Finding the biaxial strain in the (001) plane at which Zn2CdO3 (I-4m2) reaches a target minimum optical phonon frequency

Which biaxial strain in the (001) plane gives Zn2CdO3 (I-4m2) a minimum optical phonon frequency of 79.19 cm⁻¹? We accept results within 0.60 cm⁻¹. The calculations use SIESTA 5.4.2 with PBEsol. Only a fixed set of settings can be used. These are -0.75, 0, +0.75 and +1.5 %.

The first run, at 0 %, gives 77.59 cm⁻¹. Too low. With only one point, the direction is unclear. A run at -0.75 % gives 79.44 cm⁻¹.

It is within the tolerance. So two runs were enough to reach the target. To hit 79.19 cm⁻¹ exactly, the setting would be about -0.649 %, interpolated between the runs.